HSE06 calculations in the unnamed plane-wave code are run one candidate at a time to find which of 13 crystals of space group R3m that contain tellurium has a band gap of 2.26 eV, within 0.08 eV. Relaxation of the structures had been done with r2SCAN in advance.

Each candidate's mean atomic mass is known beforehand and shown in the table below.

```json
[
  {"candidate": "MgZn2Cd2Te5", "mean atomic mass (u)": 101.8},
  {"candidate": "InCuTe2", "mean atomic mass (u)": 108.4},
  {"candidate": "Cd5Te4Se", "mean atomic mass (u)": 115.1},
  {"candidate": "Zn2CdHgTe4", "mean atomic mass (u)": 119.3},
  {"candidate": "Mg2Cd3Te5", "mean atomic mass (u)": 102.4},
  {"candidate": "Mg2ZnCd2Te5", "mean atomic mass (u)": 97.7},
  {"candidate": "Hg5Te4Se", "mean atomic mass (u)": 159.2},
  {"candidate": "ZnAlSbTe", "mean atomic mass (u)": 85.4},
  {"candidate": "Zn5Te4Se", "mean atomic mass (u)": 91.6},
  {"candidate": "Mg2BeCd2Te5", "mean atomic mass (u)": 92.0},
  {"candidate": "Zn5Cd2Te7", "mean atomic mass (u)": 103.2},
  {"candidate": "Zn2TeS", "mean atomic mass (u)": 72.6},
  {"candidate": "AgInTe2", "mean atomic mass (u)": 119.5}
]
```

Among crystals of space group R3m that contain tellurium, a higher mean atomic mass has mostly gone with a smaller band gap in earlier results. The search uses this as a guide. Mg2Cd3Te5 is the first candidate. Its band gap is 1.93 eV. Since the result is too low, Mg2BeCd2Te5 is chosen for its lower mean atomic mass (92.0 u). It gives 2.28 eV. That value lies within the tolerance, and the search among crystals ends here after two runs.